Locating the biaxial strain in the (111) plane at which YZn (CsCl type) attains a required density

We sought the biaxial strain in the (111) plane at which the density of YZn (CsCl type) reaches 5.785 g/cm³, within 0.010 g/cm³, using PET-MAD-S 1.6 calculations in UPET. Runs are available at -2, -1, 0, +1 and +2 % and at no other settings.

The initial setting of 0 % results in 5.640 g/cm³. The value obtained so far is too low. Since stretching a crystal usually lowers its density, the next run was made at -1 %, which gives 5.712 g/cm³.

The last two values, joined by a straight line, point to about -2.0 %. Since -2 % is the closest available setting, it was used next and gives 5.784 g/cm³. With the target of 5.785 g/cm³ now matched within the tolerance, the search ends after three runs.